**Setting the mean nearest-neighbour distance of BaSrCuO3 (Imm2) by varying the biaxial strain in the (001) plane**

At what biaxial strain in the (001) plane does the mean nearest-neighbour distance of BaSrCuO3 (Imm2) reach 2.152 Å, to within 0.001 Å? We answer this with PBEsol calculations in VASP 6.6.1. Since calculations could be done at -2.25, -1.5, -0.75 and 0 % only, the question must be answered among these values.

A first calculation at 0 % yields 2.150 Å. Starting from the end of the range gave a value that was too low. That leaves settings on one side only. With -0.75 % the result is 2.152 Å. We have thus reached 2.152 Å within the tolerance, and the search finishes here.